At what biaxial strain in the (001) plane does the volume per atom of ZrNbO4 (P-4m2) reach 10.679 Å³, to within 0.020 Å³? We answer this with calculations using PBEsol in VASP 6.6.1. The choice is restricted to -1.5, -0.75, 0, +0.75 and +1.5 %, since these are the only settings at which a run can be made.

Starting at -0.75 %, we find 10.562 Å³. So far the value is too low. Physics gives a clear hint here: stretching a crystal usually gives it more volume. Following that hint, we move to 0 % and obtain 10.679 Å³. This result lies within the tolerance, which completes the search.